**Finding the strain along [010] under uniaxial stress that gives Ga (Cmce) a chosen Fermi velocity**

Aim: find the strain along [010] under uniaxial stress at which Ga (Cmce) has a Fermi velocity of 7.505 ×10⁵ m/s, within 0.010 ×10⁵ m/s. Method: PBEsol, run in VASP. The available settings are -2.4, -1.6, -0.8 and 0 %, and no others.

At −1.6 %, the first calculation gives 7.415 ×10⁵ m/s. This falls short, but a single run gives no direction. A second run, at −0.8 %, gives 7.502 ×10⁵ m/s. That meets the target of 7.505 ×10⁵ m/s within the tolerance, so no further runs are needed.